## The Debye temperature of crystals of three elements and the search for a given value

Among 9 crystals of three elements, I looked for one with a Debye temperature of 261.93 K, within 20.00 K, calculating the Debye temperature with PBEsol in the unnamed code for one candidate at a time.

The following table gives the mean nearest-neighbour distance of the candidates, taken from earlier calculations.

```
candidate	mean nearest-neighbour distance (Å)
AlIn6Sb7 (R3)	2.77
LuWO4 (Cmmm)	1.99
NbSi3C4 (P3m1)	1.92
WMoN2 (P-6m2)	2.16
BaTiO3 (cubic perovskite)	2.15
ZnBe6Ni (R-3m)	2.18
Pb2SeS (P4/mmm)	3.00
Ti3MoSi4 (Pmm2)	2.60
Pb2SeS (P4/nmm)	2.96
```

In earlier results for crystals of three elements, the mean nearest-neighbour distances and Debye temperatures mostly move in opposite directions, a larger mean nearest-neighbour distance going with a lower Debye temperature. I used this when choosing among the candidates.

I began with WMoN2, whose Debye temperature came out as 570.45 K.

As the value was too high, I moved to AlIn6Sb7, whose mean nearest-neighbour distance of 2.77 Å is larger. It gave 198.86 K.

A straight line through the last two results puts the target at a mean nearest-neighbour distance of about 2.67 Å. Of the candidates left, Ti3MoSi4 comes nearest, at 2.60 Å, and it gave 540.71 K.

I regret that the search ended without finding a crystal that meets the requirement. By the rule that guided it and by the results obtained, the mean nearest-neighbour distance of the wanted crystal should fall between 2.60 Å and 2.77 Å. No untried candidate lies in that interval. Of all the crystals computed, AlIn6Sb7 came closest, with 198.86 K.